This search runs through 11 crystals that contain zinc, one rSCAN calculation in VASP at a time, until a density of 6.3 g/cm³, within 0.2 g/cm³, turns up.

For each candidate, the table lists the mean atomic mass, which is known beforehand.

```
candidate,structure,mean atomic mass (u)
ZnCdSeS,P3m1,72.21
MgZnMo2O8,P2,34.13
Zn3SeS2,P3m1,56.54
ZnCu,CsCl type,64.46
Mg2ZnCdSeS3,Amm2,50.19
ZnHgTeSe,R3m,118.14
ZnSe,NiAs type,72.18
CaZnSeS,P3m1,54.12
MgZnO2,R3m,30.42
ZnSe,zinc blende,72.18
MgZnAg2,Heusler,76.36
```

Earlier data on crystals that contain zinc suggest that the mean atomic mass and the density rise together: a higher mean atomic mass mostly comes with a higher density. The choice of candidates follows this.

The first candidate is MgZnAg2, and its density comes out at 7.7 g/cm³.

Too high. We turn to CaZnSeS, whose mean atomic mass is lower at 54.12 u, and obtain 3.4 g/cm³.

To raise the value, we try ZnSe (NiAs type), with a mean atomic mass of 72.18 u, which is higher. It returns 6.3 g/cm³.

This is the crystal the search is after, found after three runs.